Target: a Debye temperature of 489 K, within 20 K, for one of 10 crystals that contain silicon. Calculations are done one at a time with r2SCAN in VASP.

Known mean atomic masses of the candidates:

\begin{tabular}{lr}
\hline
candidate & mean atomic mass (u) \\
\hline
BaMgSi (P4/nmm) & 63 \\
SiGeO4 (Cmmm) & 27 \\
NiIr3Si8 (Pm-3m) & 72 \\
AlSiCN (P3m1) & 20 \\
MnSi2 (P4/mmm) & 37 \\
Si7Sn (P-4m2) & 39 \\
SiGe (Cm) & 50 \\
TiNb2SiC4 (P3m1) & 39 \\
TiSi2 (Fddd) & 35 \\
SiGeSn2O8 (I-4m2) & 39 \\
\hline
\end{tabular}

Among crystals that contain silicon, a higher mean atomic mass mostly goes with a lower Debye temperature, according to earlier results. The choice follows this. For MnSi2, taken first, the Debye temperature is 674 K. The result is above target. Next comes SiGe, whose mean atomic mass is higher at 50 u, and it gives 476 K. Close enough to 489 K, so this crystal is the answer. Stopped after two runs.